**Screening crystals that contain zirconium for a target Debye temperature**

The question was which of 14 crystals that contain zirconium had a Debye temperature of 233 K, within 10 K. I calculated the Debye temperature for one candidate at a time with PET-MAD-S 1.6 in UPET 0.3.1.

Values of volume per atom for all candidates were available from earlier calculations, as follows:

\begin{tabular}{lrr}
\hline
candidate & structure & volume per atom (Å³) \\
\hline
ZrTa3Si4 & Pm & 15.574 \\
ZrCuN2 & P3m1 & 11.795 \\
YZrHf2 & P-6m2 & 24.644 \\
ZrHfVN3 & P-3m1 & 10.836 \\
ZrAl4Cu & Cmme & 17.233 \\
Zr2Mo2SiC3 & P6\_3mc & 12.944 \\
ZrTiSn2 & Pmn2\_1 & 21.780 \\
Zr2Ta4WC7 & Cm & 11.489 \\
Zr5Bi4 & P6\_3/mcm & 23.921 \\
ZrGe & rock salt & 20.396 \\
ZrNbN2 & P-3m1 & 11.475 \\
ZrHf3CN3 & Pmm2 & 12.000 \\
ZrHf5N6 & P-62m & 11.598 \\
ZrHfVN3 & P3m1 & 10.841 \\
\hline
\end{tabular}

For crystals that contain zirconium, a larger volume per atom had mostly gone with a lower Debye temperature in earlier results. I chose candidates with that in mind.

My first pick was ZrHfVN3 (P-3m1), with a result of 575 K.

That was too high, so I took a crystal with a larger volume per atom next: Zr5Bi4, with a volume per atom of 23.921 Å³. It gave 230 K.

With this crystal inside the tolerance, the search was complete after two runs.